Among 14 crystals of three elements, we look for one with an elastic constant C11 of 253.3 GPa ± 10.0 GPa. Candidates are calculated one by one with MACE-MPA-0+D3(BJ) in MACE 0.3.16. The mean nearest-neighbour distance of every candidate is known from earlier calculations and listed below.

| candidate | mean nearest-neighbour distance (Å) |
|---|---|
| HfSeS (P3m1) | 2.5738 |
| Sn4TeS7 (P3m1) | 2.6034 |
| Hf5SeS9 (P3m1) | 2.5436 |
| MgZn5O6 (R3) | 1.9810 |
| Li8SnO6 (P6_3cm) | 1.9495 |
| Ce2TiO6 (P-3m1) | 2.1784 |
| YAlO3 (R32) | 2.0139 |
| HfGeO4 (P-42_1m) | 1.9363 |
| YSc2N3 (P-3m1) | 2.2941 |
| TlPbI3 (cubic perovskite) | 3.3587 |
| RbInH4 (I-4m2) | 1.9735 |
| Hf3Si3N8 (R3) | 1.7930 |
| ScAl3O6 (R3) | 1.8859 |
| In2SeS (P-6m2) | 2.5970 |

Among crystals of three elements, a larger mean nearest-neighbour distance has mostly gone with a lower elastic constant C11 in earlier results, and the search uses this. The first calculation, for In2SeS, gives an elastic constant C11 of 76.8 GPa. To raise the value, the next choice has a smaller mean nearest-neighbour distance: MgZn5O6, with 1.9810 Å, giving 197.7 GPa. The last result is below the target, so Hf3Si3N8 follows, whose mean nearest-neighbour distance of 1.7930 Å is smaller. It yields 284.4 GPa. A linear estimate from the last two results places the target near a mean nearest-neighbour distance of 1.8604 Å. The closest candidate left is ScAl3O6, at 1.8859 Å, which yields 406.2 GPa. The result for ScAl3O6 moved away from the target, against the rule of thumb, so the mean nearest-neighbour distance is not all that counts. The search continues. To bring the value down, the next choice has a larger mean nearest-neighbour distance: RbInH4, with 1.9735 Å, giving 15.8 GPa. The value is too low. Moving to a smaller mean nearest-neighbour distance, we take HfGeO4, whose mean nearest-neighbour distance is 1.9363 Å, and obtain 250.7 GPa. This crystal is the one that was looked for, so the search ends after six runs.